Locating the share of N replaced by P at which BN (P6_3/mmc) attains a prescribed density

We ask what share of N replaced by P brings the density of BN (P6_3/mmc) to 2.047 g/cm³, allowing a deviation of 0.020 g/cm³. The answer is sought through calculations with rev-vdW-DF2 in VASP. It should be kept in mind that the available settings are restricted to 0, 33.3, 66.7, 83.3 and 100 %, and no calculation can be performed between or beyond them.

The search opens with a run at 66.7 %, which gives 2.264 g/cm³.

This is too high, and since a single run does not show which way to go, a second run is made at 33.3 %. It gives 2.292 g/cm³.

Since the last change took the result further from the target, the next setting, 83.3 %, lies on the opposite side. It yields 2.059 g/cm³.

The value is within the tolerance, so the search stops at this point.